This search varies the shear strain between [1-100] and [0001] for Co3RuSi4 (R3) until its mean nearest-neighbour distance comes within 0.0005 Å of 2.3059 Å. Each run uses PBEsol in VASP. Runs are possible only at 0, +1.8, +3.6 and +5.4 %.

The first run, at 0 %, gives 2.3071 Å. The first run uses the setting at one end of the range and gives a value that is too high. Only settings on one side remain, so +3.6 % comes next. It gives 2.3017 Å. Since the results at 0 % and +3.6 % bracket the target, we try +1.8 % in between and get 2.3058 Å. This meets the target of 2.3059 Å within the tolerance, and the search stops.